In this example, runs with PET-MAD-S 1.6+D3(BJ) in UPET are made at different settings of biaxial strain in the (0001) plane until the density of BiTe (P-3m1) lies within 0.01 g/cm³ of 8.08 g/cm³. Only the settings -3, -2, -1 and 0 % can be computed.

At -3 %, the starting point, the result is 8.20 g/cm³.

Result so far: too high. Physical basis for the next step: stretching a crystal usually lowers its density. Next setting: -2 %, giving 8.14 g/cm³.

A straight line through the last two points puts the target near -1.0 %. We run at -1 %, the nearest available setting, and obtain 8.08 g/cm³.

This is within the tolerance, so the search ends.